For TiSiO4 (F-43m) we ask which pressure gives a density of 1.917 g/cm³ within 0.005 g/cm³. The answer comes from a series of PBEsol calculations carried out in Quantum ESPRESSO 7.5. Our choice is restricted to 0, 2, 4 and 6 GPa, because these are the only settings at which a run can be done.

At 0 GPa, the starting point, the result is 1.882 g/cm³.

The current value is too low, and since pressure raises the density, we choose 2 GPa for the next run. It yields 1.914 g/cm³. This matches the target of 1.917 g/cm³ within the tolerance, so the search stops after two runs.